This search concerns TaW4CN4 (P-6m2). We want the biaxial strain in the (0001) plane at which its mean nearest-neighbour distance is 2.205 Å, within 0.001 Å. All runs use PBE in GPAW 26.7.0. The available settings are 0, +1, +2 and +3 %. No other values can be used.

The first run is at 0 %. It gives 2.198 Å. With +2 % we get 2.212 Å. We chose this setting because the last value was too low and stretching a crystal usually moves its atoms apart. We draw a straight line through the last two results. It meets the target at about +1.0 %. We run at +1 %, the closest setting we have, and get 2.205 Å. This is close enough to 2.205 Å. We stop after three runs.